# Searching crystals of space group R-3m for a given minimum optical phonon frequency

The question is which of 10 crystals of space group R-3m has a minimum optical phonon frequency of 119 cm⁻¹, within 2 cm⁻¹. To answer it, the minimum optical phonon frequency is calculated with PBEsol in VASP, one candidate after the other. Earlier calculations give the volume per atom for every candidate, as shown in the table.

```
candidate    volume per atom (Å³)
Sr2PCl                       29.0
Mg2TeSe                      22.9
Sc2AlInN4                    10.8
GeSb2Te2Se2                  26.0
CdPbTe2                      30.1
InSbTe2                      30.8
CsLaSe2                      34.9
CsYS2                        28.0
GaHgTe2                      25.7
NaBiS2                       23.4
```

Within crystals of space group R-3m, those with a larger volume per atom have mostly shown a lower minimum optical phonon frequency in earlier results, and this guides the search. First in line is Sr2PCl, with a calculated value of 92 cm⁻¹. Too low. A smaller volume per atom should help, so Mg2TeSe (22.9 Å³) comes next and yields 78 cm⁻¹. For Mg2TeSe, the result moved away from the target. This shows that the volume per atom is not the whole story. The search goes on from here. To bring the value up, the search moves to a smaller volume per atom. With 10.8 Å³, Sc2AlInN4 is chosen, and it gives 119 cm⁻¹. This is the crystal that was sought, and no further candidates need to be checked.